## Matching a target shear modulus within crystals that contain cadmium

The aim is to find, among 11 crystals that contain cadmium, a crystal with a shear modulus of 43.5 GPa, to within 2.0 GPa. Each candidate is calculated in turn with SevenNet-l3i5 in SevenNet. The table below lists the mean nearest-neighbour distance of every candidate, taken from earlier calculations.

\begin{tabular}{lr}
\hline
candidate & mean nearest-neighbour distance (Å) \\
\hline
MnCd4S5 (P3m1) & 2.52 \\
YCd4SbO4 (P4/mmm) & 2.36 \\
Mg2ZnCd3O6 (P2/m) & 2.12 \\
Zn3Cd2Te3Se2 (Cm) & 2.60 \\
Sc4ZnCdO8 (F-43m) & 2.10 \\
Cd6Te3Se2S (Cm) & 2.70 \\
Ga2CdGeN4 (I-4) & 1.97 \\
Cd4SiSnO8 (F-43m) & 1.96 \\
Zn3Cd2Se2S3 (R3m) & 2.44 \\
MgCd2Hg3Se6 (P3m1) & 2.68 \\
Cd4TeSe3 (P-43m) & 2.72 \\
\hline
\end{tabular}

Within crystals that contain cadmium, earlier results link a larger mean nearest-neighbour distance to a lower shear modulus in most cases. I let this steer the search. The first candidate is Ga2CdGeN4, and its shear modulus comes out as 77.1 GPa. That is too high, so I turn to a crystal with a larger mean nearest-neighbour distance: Zn3Cd2Se2S3, at 2.44 Å. It gives 18.3 GPa. Since the value falls short, I move to a smaller mean nearest-neighbour distance and choose Sc4ZnCdO8 (2.10 Å). The result is 56.8 GPa. Above the target, so the next candidate should have a larger mean nearest-neighbour distance. YCd4SbO4, at 2.36 Å, gives 21.3 GPa. Drawing a straight line through the last two points, I expect the target at a mean nearest-neighbour distance of roughly 2.20 Å. I pick Mg2ZnCd3O6 (2.12 Å) and get 42.5 GPa. It matches the target of 43.5 GPa, and I stop after five runs.